I looked for a crystal among 13 crystals of space group Pm whose shear modulus is 12 GPa to within 2 GPa, computing one at a time with PET-OMAD-S in UPET.

Previous calculations provide the mean nearest-neighbour distance for each candidate, listed below.

```
candidate       mean nearest-neighbour distance (Å)
AlGa3As2P2                                   2.3813
TaNbAs2                                      2.5086
Li6WSiO8                                     1.7821
Ge2TeSe                                      2.6642
SiGe3Sn2N8                                   1.8365
ZnGa2SnN4                                    1.9616
Li6MoSiO8                                    1.7762
Ge6Sn2TeSe7                                  2.6859
Mg2Zn2TeSe3                                  2.4957
Ba4ICl7                                      3.1162
Mg3Cd5Hg2Se8S2                               2.5669
ZrNbPd2Si4                                   2.5031
Li6CrSiO8                                    1.7318
```

Among crystals of space group Pm, those with a larger mean nearest-neighbour distance have mostly had a lower shear modulus in earlier results. That guides which candidate to try.

I started with Mg2Zn2TeSe3. Its shear modulus comes out as 17 GPa. Above the target. A larger mean nearest-neighbour distance is tried with Mg3Cd5Hg2Se8S2 (2.5669 Å), which gives 14 GPa. It matches 12 GPa, which ends the search after two runs.